I was looking for one among 10 crystals that contain zirconium with a maximum zone-centre phonon frequency without LO shift of 619.97 cm⁻¹, to within 20.00 cm⁻¹. Each candidate was calculated in turn in the unnamed code using r2SCAN. For each candidate, the mean nearest-neighbour distance from earlier calculations is shown in the table.

| candidate | mean nearest-neighbour distance (Å) |
|---|---|
| ZrHf2C3 (I4/mmm) | 2.32 |
| ZrTiS4 (P2/c) | 2.40 |
| Zr3SnO8 (Immm) | 2.08 |
| ZrIn2F6 (C2/m) | 2.12 |
| Cs2ZrBr6 (Fm-3m) | 2.92 |
| ZrHfTi2N4 (Pmmm) | 2.20 |
| BaZrAl2O6 (R32) | 2.00 |
| Ba3ZrHf2O9 (P-3m1) | 2.26 |
| ZrHfO4 (P-4m2) | 2.07 |
| ZrPtSn (half-Heusler) | 2.76 |

I relied on a trend seen in earlier results for crystals that contain zirconium: a larger mean nearest-neighbour distance mostly came with a lower maximum zone-centre phonon frequency without LO shift. The first candidate was Ba3ZrHf2O9, and its maximum zone-centre phonon frequency without LO shift came out as 790.88 cm⁻¹. Too high, so I moved to a larger mean nearest-neighbour distance and tried ZrTiS4, whose mean nearest-neighbour distance is 2.40 Å. The result was 408.10 cm⁻¹. From a linear estimate based on the last two results, the target corresponded to a mean nearest-neighbour distance of roughly 2.32 Å. The closest remaining candidate was ZrHf2C3, at 2.32 Å, which gave 623.13 cm⁻¹. Since that was close enough to 619.97 cm⁻¹, this crystal was the one sought.